At which pressure does Ga3AlN4 (Pm) have a minimum direct gap of 2.903 eV, within 0.030 eV? To find out, we run PBEsol calculations in CP2K 2026.2 at several settings. Here the available settings are 0, 5, 10, 15 and 20 GPa, and results exist for no others.

The search opens with a run at 0 GPa, which gives 2.294 eV. We started at one end of the available settings, and the value there is too low. Only the settings on the opposite side can help, so the next run uses 10 GPa and yields 2.615 eV. On a straight line through the last two points, the target lies at about 19.0 GPa. The closest setting we can use is 20 GPa, and there the result is 2.886 eV. This is within the tolerance, so the search ends here after three runs.